For Ge4SN4O (Cm), I want to know at which biaxial strain in the (001) plane the minimum direct gap equals 3.032 eV to within 0.010 eV. I run SIESTA 5.4.2 with vdW-DF-cx at a series of settings to find out. I did not relax the structures in this step. They come from an earlier relaxation with LDA. For this question I am limited to the settings -3, -2, -1 and 0 %, and I cannot place runs between them.

At −1 % I get 2.995 eV. The value is too low so far. With only one point the direction is unknown, so next I calculated at −3 % and got 3.066 eV. Fitting a line to the last two runs puts the target at about −2.0 %, so I went to −2 % as the nearest setting. It gives 3.059 eV. I end this search without a setting that fits. The results for the neighbouring settings −2 % and −1 % lie on either side of 3.032 eV, yet both fall outside the tolerance. I report −2 % as the closest, with 3.059 eV, and note that a straight line between the two results would reach the target at about −1.6 %.